**Which number of layers brings ZnCl2 (P4_2/nmc) to the wanted electron affinity**

Here is how I looked for the number of layers that brings the electron affinity of ZnCl2 (P4_2/nmc) to 3.71 eV, within 0.02 eV. All runs used PBE+D3(BJ) in Quantum ESPRESSO 7.5. Keep in mind that the calculations can only be done at 1, 2, 3 and 5 layers.

At 5 layers, the first result was 3.78 eV. After the first result came back too high at an end of the range, the search could only go one way. 3 layers was next in line and returned 3.71 eV. Since that falls inside the tolerance, no further runs were needed. In total it took two runs.